Using PET-OMat-S in UPET 0.3.1, we search for the biaxial strain in the (001) plane at which the volume per atom of GeO2 (P4_12_12) equals 16.29 Å³ within 0.04 Å³. At present, runs can be done only at -1.2, 0, +1.2 and +2.4 %.

We start at 0 % and obtain 15.74 Å³. So far the result is too low, and stretching a crystal usually gives it more volume. The search therefore moves to +1.2 %, giving 16.02 Å³.

By a straight line through the last two points, the target lies near +2.4 %. At +2.4 %, the closest available, the result is 16.31 Å³. That lies within tolerance of the target of 16.29 Å³. The search ends after three runs.

Each run from this report appears below in the sequence in which it was made.

| strain (%) | volume per atom (Å³) |
|---|---|
| 0 | 15.74 |
| 1.2 | 16.02 |
| 2.4 | 16.31 |